# Setting the effective hole mass of Ge3SnO8 (Cmmm) through the choice of strain along [010] under uniaxial stress

Using VASP with PBE+D3, we change the strain along [010] under uniaxial stress for Ge3SnO8 (Cmmm) until its effective hole mass lies within 0.01 mₑ of 1.42 mₑ. Relaxation of the structures had been done earlier, with PBEsol. Only -2.4, -1.2, 0, +1.2 and +2.4 % are available as settings for the runs.

The first run, at 0 %, gives 1.36 mₑ. That is too low, and one run does not show which way to go, so a second run follows at +2.4 %: 1.42 mₑ. The result is close enough to 1.42 mₑ, and the search ends here.